For MnS (rock salt), we search for the pressure that gives a Fermi velocity of 5.67 ×10⁵ m/s within 0.02 ×10⁵ m/s. The calculations use PBE in VASP 6.6.1. Calculations are possible at 0, 3, 6 and 12 GPa and at no intermediate or further settings.

A first calculation at 0 GPa gives 5.46 ×10⁵ m/s.

A first result below the target at the outermost setting leaves only one direction open. The search therefore turns to 3 GPa and finds 5.66 ×10⁵ m/s. The result meets the target within the tolerance, and the search stops after two runs.